**Matching a required change in volume per atom among cadmium-doped crystals**

Among 8 cadmium-doped crystals, one with a change in volume per atom of 1.921 % to within 0.080 % is sought. Each candidate in turn is calculated with PET-MAD-S 1.6 in UPET 0.3.1. The distance to the site's neighbours of every candidate is known from previous calculations and is collected in the following table.

```
candidate  crystal structure                      defect  mean distance to neighbours (Å)
InPd3                 I4/mmm  Cd-doped, cell of 32 atoms                            2.838
Mg4Ag3Au               Im-3m  Cd-doped, cell of 32 atoms                            2.894
Al4CuPt3                  R3  Cd-doped, cell of 32 atoms                            2.754
WN                   WC type  Cd-doped, cell of 36 atoms                            2.364
Pd5GeSn               P4/mmm  Cd-doped, cell of 28 atoms                            2.855
Ca2Mg3In                R-3m  Cd-doped, cell of 24 atoms                            3.042
MgRuSn4               I4/mcm  Cd-doped, cell of 24 atoms                            3.000
AlInSbAs                Pmm2  Cd-doped, cell of 32 atoms                            2.710
```

Earlier results for cadmium-doped crystals show that those with a larger distance to the site's neighbours mostly have a smaller change in volume per atom. This relation guides the choice among the candidates.

The search starts with Cd-doped Pd5GeSn, which gives -0.081 %. The result is too low. The next candidate therefore has a smaller distance to the site's neighbours: Cd-doped AlInSbAs, at 2.710 Å, which gives 0.965 %. This is too low, so a crystal with a smaller distance to the site's neighbours comes next: Cd-doped WN, with a distance to the site's neighbours of 2.364 Å. It gives 1.949 %. The value matches 1.921 % within the tolerance, so this is the crystal sought.